Using PET-OMAD-S in UPET 0.3.1, we look for the pressure that brings the change in volume per atom of RhRu (C2) to −2.342 %, with a tolerance of 0.200 %. The available settings are limited to 4, 8, 12 and 16 GPa.

The first calculation is done at 4 GPa. It comes out at −1.260 %. The first run already used a setting at one end of the range, and its result came out too high. That leaves only the settings on one side, so the next run uses 8 GPa, which gives −2.476 %. That is within the tolerance, so the search ends here. An interpolation between the runs puts exactly −2.342 % at about 7.56 GPa.